### Finding the biaxial strain in the (0001) plane that gives ZrPCl (P3m1) a chosen mean nearest-neighbour distance

At what biaxial strain in the (0001) plane does the mean nearest-neighbour distance of ZrPCl (P3m1) reach 2.5370 Å, to within 0.0020 Å? We answer this with calculations using LDA in CP2K 2026.2. Only the settings -2.4, -1.2, 0, +1.2 and +2.4 % are open to calculation, and no values in between can be tried.

Starting at 0 %, we find 2.5454 Å.

So far the value is too high. Physics gives a clear hint here: stretching a crystal usually moves its atoms apart. Following that hint, we move to -1.2 % and obtain 2.5371 Å. That is close enough to the target of 2.5370 Å, so we stop.